Tuning the minimum direct gap of HC5SIO (P2_1/c) through the pressure

The goal is to find the pressure at which the minimum direct gap of HC5SIO (P2_1/c) comes to 0.710 eV, give or take 0.030 eV. The tool for this is optB88-vdW, run in SIESTA. Before these calculations, the structures had already been relaxed with r2SCAN+D3(BJ). Runs were possible at a fixed set of values, namely 0, 1.5, 3, 4.5 and 6 GPa.

At 3 GPa, the first calculation yields 0.556 eV. So far the value is too low. To learn which way to move, we also run at 1.5 GPa. That gives 0.722 eV. The search ends at 1.5 GPa, with a value of 0.722 eV. It met the target after two runs. Interpolating between the calculated points gives about 1.61 GPa for exactly 0.710 eV.